We search 8 crystals that contain lead for one with a Young's modulus of 65 GPa. A deviation of up to 4 GPa is accepted. Each candidate is calculated in turn with PET-OMAD-S in UPET. The table below gives the mean nearest-neighbour distance for each candidate. These values come from earlier calculations.

```
candidate            structure  mean nearest-neighbour distance (Å)
MgPbTeSe                   R3m                                 2.91
Li2AgPb                  F-43m                                 2.87
Si5Ge3PbC3                P3m1                                 2.07
Mo6SnPb                   Pm-3                                 2.59
CsPbBr3       cubic perovskite                                 3.18
Sc3PbS4                  Pm-3m                                 2.69
RhPbBi                    Ima2                                 2.90
Si6GeSn2PbC6                Pm                                 2.01
```

Within crystals that contain lead, crystals with a larger mean nearest-neighbour distance mostly show a lower Young's modulus. This comes from earlier results. It guides which candidate we try.

The first candidate is RhPbBi. Its Young's modulus comes out at 74 GPa.

The value is too high. We therefore choose a crystal with a larger mean nearest-neighbour distance. That crystal is MgPbTeSe, with 2.91 Å. It gives 64 GPa.

This crystal meets the target within the tolerance. No further candidates are needed.